### Progress on adjusting pressure to bring the minimum optical phonon frequency of Cs2IF (R-3m) to a target value

We want to find the pressure at which the minimum optical phonon frequency of Cs2IF (R-3m) comes to 63.30 cm⁻¹, to within 0.80 cm⁻¹, using PBE calculations in Quantum ESPRESSO 7.5. The calculations can be done at 0, 1.5, 3, 4.5 and 6 GPa and at no other settings.

Our first calculation was done at 0 GPa. It gives 38.05 cm⁻¹. The first run already used the setting at the end of the range, and its value came out too low. Only settings on one side remain, so the next run used 3 GPa, which gave 55.64 cm⁻¹.

A linear estimate from the two most recent runs gives about 4.3 GPa. The nearest available setting is 4.5 GPa, which yields 61.07 cm⁻¹. Since the last step did not go far enough, the next setting is 6 GPa, further in the same direction, with a result of 65.15 cm⁻¹. No available setting meets the tolerance. The neighbours 4.5 GPa and 6 GPa bracket the target of 63.30 cm⁻¹, yet both miss it. Of the two, 6 GPa comes closest with 65.15 cm⁻¹, and interpolating linearly between them puts the target near 5.3 GPa.